Among 12 crystals that contain zinc, I searched for one with an effective electron mass of 0.33 mₑ, within 0.01 mₑ. The calculations used r2SCAN in VASP 6.6.1, one candidate per run. I looked up the band gap for each candidate in earlier calculations. The table below lists them.

| candidate | structure | band gap (eV) |
|---|---|---|
| Mg6ZnCdS8 | P-1 | 2.207 |
| K6ZnSe4 | P6_3mc | 2.112 |
| K6ZnTe4 | P6_3mc | 1.989 |
| Ca3ZnO4 | P-43m | 2.866 |
| K6ZnS4 | P6_3mc | 2.396 |
| MgZn3O4 | Pmc2_1 | 1.770 |
| ZnCd2HgSe4 | P3m1 | 0.538 |
| ZnBeGeSnP4 | Aem2 | 0.735 |
| Zn3TeS2 | Cmc2_1 | 2.393 |
| Zn3CdO4 | R-3m | 0.870 |
| Mg3Zn3Se4S2 | Pmn2_1 | 2.662 |
| CaZnO2 | I4_1/amd | 3.010 |

For crystals that contain zinc, earlier results link the two properties. Those with a larger band gap mostly have a larger effective electron mass. I picked candidates on that basis. The search began with ZnBeGeSnP4. That gives 0.25 mₑ. The value is too low. Next came MgZn3O4, with a larger band gap of 1.770 eV. That gives 0.25 mₑ. Too low, so I picked K6ZnS4, whose band gap is larger at 2.396 eV. Its result is 0.40 mₑ. The last two results, on a straight line, reach the target at a band gap near 2.104 eV. Among the candidates left, K6ZnSe4 is nearest with 2.112 eV. It comes out at 0.32 mₑ. That matches the target of 0.33 mₑ. The search ends with this crystal, after four runs.